We sought, among 10 crystals that contain zinc, a crystal with a minimum direct gap of 0.4 eV, within 0.1 eV. The minimum direct gap was calculated for one candidate at a time with WC in FLEUR. The crystal structures had previously been relaxed with PBEsol. The table below lists the candidates together with their mean atomic mass, which is known in advance.

\begin{tabular}{lrr}
\hline
candidate & structure & mean atomic mass (u) \\
\hline
ZnCdGe2O6 & R3 & 41.90 \\
Mg4Zn3O7 & R3m & 28.95 \\
ZnO & P4\_2/mnm & 40.69 \\
Mg2ZnO3 & P-3m1 & 27.00 \\
CaZn2As2 & P-3m1 & 64.14 \\
MgZnO2 & R3m & 30.42 \\
Zn3CdS4 & Pm & 54.60 \\
ZnCdGeO4 & Imma & 44.92 \\
ZnGeO3 & R3c & 37.20 \\
Zn2TeSe & P3m1 & 84.33 \\
\hline
\end{tabular}

Earlier results for crystals that contain zinc show that those with a higher mean atomic mass mostly have a smaller minimum direct gap, and this trend was used to guide the choice of candidates. For ZnCdGe2O6, taken first, the result is 2.0 eV. Being above the target, this result points to a higher mean atomic mass. CaZn2As2, with 64.14 u, was therefore calculated next and gives 0.4 eV. This crystal is therefore the one sought, and the search ends here.